Calculations with PET-OMat-S+D3(BJ) in UPET 0.3.1 are used, one candidate at a time, to find which of 9 crystals with the zinc-blende structure reaches a lattice parameter a of 4.5895 Å, allowing 0.0600 Å.

Already known for all of them, the mean atomic mass is shown in the following table.

\begin{tabular}{lr}
\hline
candidate & mean atomic mass (u) \\
\hline
CdS & 72.2 \\
CuCl & 49.5 \\
MgO & 20.2 \\
InN & 64.4 \\
HgS & 116.3 \\
GaN & 41.9 \\
BN & 12.4 \\
ZnTe & 96.5 \\
AlN & 20.5 \\
\hline
\end{tabular}

The choice is guided by earlier results for crystals with the zinc-blende structure, in which the mean atomic mass and the lattice parameter a mostly rise together.

The first candidate is CdS, with a calculated lattice parameter a of 5.8631 Å.

The value is too high, which points to a lower mean atomic mass. The next choice, MgO at 20.2 u, yields 4.5751 Å.

The result lies within the allowed deviation from the target, and this crystal ends the search.